The task in this exercise is to find the pressure that brings the Fermi velocity of Cr2AsP (P-6m2) to 2.84 ×10⁵ m/s, to within 0.02 ×10⁵ m/s, using PBE as implemented in VASP. Calculations are available only at the following settings: 0, 1.5, 3, 4.5 and 6 GPa.

At 0 GPa, the first result is 3.26 ×10⁵ m/s. Our first choice was an extreme setting, and it produced a value that is too high. Only one side of the range is left to search. Running 3 GPa gives 2.97 ×10⁵ m/s.

From a linear estimate based on the last two results, the target lies near 4.3 GPa. At 4.5 GPa, the closest setting, the result is 2.85 ×10⁵ m/s. Since this result is within the tolerance of the target, no further run is needed.

Each run described so far appears in the following table, in order of execution.

| pressure (GPa) | mean Fermi velocity (×10⁵ m/s) |
|---|---|
| 0 | 3.26 |
| 3 | 2.97 |
| 4.5 | 2.85 |